Finding the pressure that gives Li2TaNbO6 (R3) a target minimum optical phonon frequency

At which pressure does the minimum optical phonon frequency of Li2TaNbO6 (R3) reach 156 cm⁻¹, within 1 cm⁻¹? Calculations with PBEsol in the unnamed code answer this. Calculations are available only at the following settings: 0, 2, 4, 6 and 8 GPa.

The first run, at 0 GPa, gives 143 cm⁻¹.

The opening run took the outermost setting and fell short of the target. This leaves a single direction open. Moving to 4 GPa gives 149 cm⁻¹.

The last two runs, joined by a straight line, point to about 8.7 GPa. The run at 8 GPa, the nearest setting, gives 156 cm⁻¹.

Here the result meets the tolerance, and the search ends.